# Which of the crystals of three elements has the wanted maximum zone-centre phonon frequency without LO shift?

The task is to find, among 13 crystals of three elements, a crystal whose maximum zone-centre phonon frequency without LO shift is 266.4 cm⁻¹. A deviation of 20.0 cm⁻¹ is allowed. The calculations use MS2 in GPAW, one crystal after another. Earlier calculations give the mean nearest-neighbour distance of each candidate. They are listed below.

| candidate | structure | mean nearest-neighbour distance (Å) |
|---|---|---|
| AlInAs2 | P-4m2 | 2.511 |
| LiAgS | half-Heusler | 2.586 |
| ZrNiSn | half-Heusler | 2.631 |
| HfNiSn | half-Heusler | 2.613 |
| MgZnSe2 | P3m1 | 2.481 |
| LiAgO | half-Heusler | 2.314 |
| CsLi3S2 | P-3m1 | 2.498 |
| TlPbI3 | cubic perovskite | 3.376 |
| GaAlP2 | P3m1 | 2.372 |
| InAlSb2 | P-4m2 | 2.711 |
| Ga2CS | R3m | 2.090 |
| LiGaC | P6_3/mmc | 2.224 |
| Al2AsP | P-4m2 | 2.402 |

Earlier results for crystals of three elements show that those with a larger mean nearest-neighbour distance mostly have a lower maximum zone-centre phonon frequency without LO shift. We use this to choose the next candidate.

1. Start with HfNiSn. Its maximum zone-centre phonon frequency without LO shift is 235.7 cm⁻¹.
2. We are too low. A crystal with a smaller mean nearest-neighbour distance should help. LiAgS has 2.586 Å and gives 262.6 cm⁻¹.

This crystal meets the target of 266.4 cm⁻¹. We stop after two runs.